Target work function of TiIN (single layer) by varying the strain along a shortest lattice vector under uniaxial stress

Question: which strain along a shortest lattice vector under uniaxial stress gives TiIN (single layer) a work function of 5.414 eV, to within 0.020 eV? Runs with GPAW at the PBEsol level settle it. The possible settings are 0, +1, +2 and +4 %, and no others.

The run at 0 % comes first and gives 5.322 eV. With the first run at an extreme setting and its value too low, the search can only continue to one side. +2 % gives 5.515 eV. A linear estimate from the last two runs puts the target at about +1.0 %, so we run the closest setting, +1 %, and get 5.426 eV. The target, 5.414 eV, is met within tolerance, and the search ends.

The runs described above, in sequence:

```
strain (%)  work function (eV)
0                        5.322
2                        5.515
1                        5.426
```